The target was a minimum optical phonon frequency of 24.0 cm⁻¹, within 4.0 cm⁻¹, among 14 crystals of space group Pm. Each candidate was calculated separately with PET-OMat-S in UPET. Earlier calculations had already given the bulk modulus of every candidate. These values were as follows.

```
candidate    bulk modulus (GPa)
Zr3NiSi4                  115.2
Ru4Si3Ge                  207.1
Ti4PdPt3Si8               130.2
ZrTi2CoSi4                135.0
GePb3C2                    56.6
Al8As5P3                   72.3
NiCu4AgBi2                 90.6
MgScGaSnN4                129.3
Zn3Ga2Pt3                 122.4
ScAl3Ga4N8                169.0
NiPd3Pt2Si3               182.1
CdHg5S6                    48.7
HfTa3Si4                  189.8
In2B2AsP3                  63.2
```

The choice of candidates followed earlier results for crystals of space group Pm, in which a higher bulk modulus mostly came with a higher minimum optical phonon frequency.

Calculation began with Zr3NiSi4, whose minimum optical phonon frequency came out at 103.2 cm⁻¹. A result that high called for a lower bulk modulus. The next candidate, GePb3C2, with a bulk modulus of 56.6 GPa, gave 31.0 cm⁻¹. A linear estimate from the last two results placed the target near a bulk modulus of 50.9 GPa. The closest remaining candidate was CdHg5S6, at 48.7 GPa, which gave 25.0 cm⁻¹. This crystal was the one sought, and no further candidates were examined.